## Setting the minimum optical phonon frequency of Ir (hcp) by biaxial strain in the (11-20) plane

This memo tracks a search on Ir (hcp). The biaxial strain in the (11-20) plane is varied until the minimum optical phonon frequency is 107.9 cm⁻¹ within 1.0 cm⁻¹. All runs use HSE06 in the unnamed plane-wave code. The calculations cover 0, +1.2, +2.4 and +3.6 %. No other settings are available.

We begin at 0 % and get 125.8 cm⁻¹. Too high on the first run, which used an end setting. The remaining settings all lie on one side. Next: +1.2 %. Result: 116.7 cm⁻¹. A linear estimate puts the target near +2.4 %. The run at +2.4 %, the nearest available, gives 107.4 cm⁻¹. The result is close enough to 107.9 cm⁻¹. The search ends here, after three runs.